Matching a wanted Young's modulus within a set of crystals that contain gold

This search looks among 11 crystals that contain gold for one with a Young's modulus of 38 GPa, within 4 GPa. Candidates are calculated one by one with MACE-MPA-0 in MACE 0.3.16.

Earlier calculations report the volume per atom for all candidates. The values are collected in the following table.

```
candidate           volume per atom (Å³)
In4CoAu (R-3m)                      22.1
NiAu2Pd2Pt3 (Fmm2)                  15.7
CuAu7 (Fm-3m)                       17.5
InCo4AuSe8 (F-43m)                  20.1
AuPdSn2 (P-31m)                     22.2
CuAu2Pt3 (C2/m)                     15.8
Zr4CuAuSe8 (F-43m)                  24.5
GaInAu2O4 (C2/m)                    14.0
LiMgAuSn (F-43m)                    18.7
MgAu2 (I4/mmm)                      18.2
In2Ni3Au (P6/mmm)                   17.2
```

We choose candidates using a trend in earlier results for crystals that contain gold. In these, the Young's modulus is mostly lower when the volume per atom is larger.

We start with CuAu2Pt3, which gives 130 GPa.

Too high. A crystal with a larger volume per atom is next. Zr4CuAuSe8 has 24.5 Å³ and gives 38 GPa.

The result is close enough to the target of 38 GPa. This crystal is the answer, found after two runs.